In this example we want to find the share of As replaced by Sb at which the entropy at 298 K of AlAs (zinc blende) comes to 31.93 J/(K·mol of atoms), within 0.30 J/(K·mol of atoms). We answer this with calculations using PBEsol in VASP 6.6.1. Only 0, 25, 50, 75 and 100 % are available as settings for the runs, and any answer must be chosen from among them.

Our first calculation, at 0 %, yields 27.66 J/(K·mol of atoms). Since the first run sat at the edge of the available settings and its value was too low, all remaining candidates lie on one side. Of these, 50 % comes next, and it gives 30.66 J/(K·mol of atoms). A straight line through the last two runs reaches the target at about 71 %. The nearest setting available is 75 %, and it gives 32.00 J/(K·mol of atoms). The result lies within the tolerance, which means the search is finished. Reaching 31.93 J/(K·mol of atoms) took three runs.